For Al4Sb3P (Pmm2), which biaxial strain in the (001) plane gives a volume per atom of 27.33 Å³, to within 0.04 Å³? Calculations with PBEsol, run in VASP, will tell us. The set of available settings is limited to -1, 0, +1 and +2 %.

Starting at 0 %, we obtain 26.82 Å³. Our value is too low. It is known that stretching a crystal usually gives it more volume, so the search continues with +1 %. This gives 27.07 Å³. A linear estimate from the last two runs puts the target at about +2.0 %. The nearest setting we can use is +2 %, giving 27.31 Å³. As this falls within the tolerance, we stop the search, having made three runs in total.